Calculations with PBE in VASP 6.6.1 are used, one candidate at a time, to find which of 8 crystals that contain titanium has a maximum zone-centre phonon frequency without LO shift of 705.8 cm⁻¹ to within 20.0 cm⁻¹. Values of the volume per atom, known from earlier calculations, are collected below for all candidates.

```
candidate  structure  volume per atom (Å³)
TiAlMo          P3m1                  16.2
TiTaMo2      Heusler                  16.4
Ca2TiGeO6         R3                  12.2
TiAs       rock salt                  17.5
SrTiO3          P4mm                  12.3
TiVO4        P-42_1m                  10.3
TiAl2       fluorite                  19.9
TiSiN2O           Cc                  14.4
```

For crystals that contain titanium, earlier results indicate that a larger volume per atom usually comes with a lower maximum zone-centre phonon frequency without LO shift. The search uses this as a guide.

The first candidate is TiAs, with a maximum zone-centre phonon frequency without LO shift of 260.4 cm⁻¹.

The result is too low, so the next candidate should have a smaller volume per atom: Ca2TiGeO6, at 12.2 Å³, which gives 656.3 cm⁻¹.

Too low a result points to a smaller volume per atom, and TiVO4, at 10.3 Å³, is calculated next, yielding 717.9 cm⁻¹.

Here the tolerance is met, and this crystal is the one that was looked for.